At which share of Se replaced by Te does GaIn5Se6 (single layer) have an ionisation energy of 5.423 eV? A deviation of up to 0.010 eV is accepted. The search uses PBEsol calculations run in GPAW. Calculations can be performed at 33.3, 66.7, 83.3 and 100 % and at no other setting.

At 83.3 %, the first run gives 5.500 eV. This is above the target. A second point is needed to see the trend. It is taken at 100 % and gives 5.425 eV. The condition is fulfilled. No further runs are needed.